Using VASP with PBE+D3(BJ), we calculate the formation energy of 11 crystals that contain tantalum one at a time, until one reaches −1.351 eV/atom within 0.040 eV/atom.

Earlier calculations give the mean nearest-neighbour distance of each candidate, listed below.

| candidate | structure | mean nearest-neighbour distance (Å) |
|---|---|---|
| TaW3S8 | P-6m2 | 2.421 |
| ScTa2BiSe8 | P2 | 2.592 |
| ZrTaS4 | P-3m1 | 2.510 |
| ZrTaW2Se5S3 | Pm | 2.495 |
| TaNF | P3m1 | 2.094 |
| Ta2NbWSe8 | P3m1 | 2.580 |
| TaW3SeS7 | P3m1 | 2.432 |
| TaTe2 | Pa-3 | 2.792 |
| TaS2 | P6_3/mmc | 2.467 |
| YTaS6 | Pm | 2.325 |
| TaPI | P3m1 | 2.599 |

Earlier results for crystals that contain tantalum show that those with a larger mean nearest-neighbour distance mostly have a higher formation energy. This guides the choice of candidates. We start with ZrTaW2Se5S3, which gives −0.846 eV/atom. Above target, so we choose a smaller mean nearest-neighbour distance. YTaS6 (2.325 Å) gives −1.140 eV/atom. With the result too high, we turn to TaNF, which has a smaller mean nearest-neighbour distance (2.094 Å). Result: −1.388 eV/atom. The search is therefore over: this crystal meets −1.351 eV/atom.